## Finding the biaxial strain in the (001) plane that gives MoSiC (I4mm) its desired volume per atom

Calculations with PBEsol, performed in the unnamed plane-wave code, are used to locate the biaxial strain in the (001) plane at which MoSiC (I4mm) has a volume per atom of 11.27 Å³, within 0.03 Å³. Calculations are available only at the following settings: -1.6, -0.8, 0, +0.8 and +1.6 %.

The first run, at 0 %, gives 11.40 Å³. It is well established that stretching a crystal usually gives it more volume. As the current result was too high, the setting -1.6 % was the sensible next choice, and it returned 11.14 Å³. The two latest results, joined by a straight line, suggest about -0.80 %. At -0.8 %, the closest available value, the calculation gives 11.27 Å³. This meets the target within the tolerance, and three runs were needed in all.